Using VASP 6.6.1 with PBEsol, we look for the pressure at which the density of SrTa2Bi2O9 (I4/mmm) comes to 9.27 g/cm³, to within 0.02 g/cm³. Sampling is restricted to 0, 2, 4 and 6 GPa, with nothing in between.

At 0 GPa, the first run gives 8.98 g/cm³.

Next is 4 GPa, chosen because pressure raises the density and the value so far is too low. It gives 9.27 g/cm³. This falls within the tolerance, so the search for 9.27 g/cm³ ends with two runs.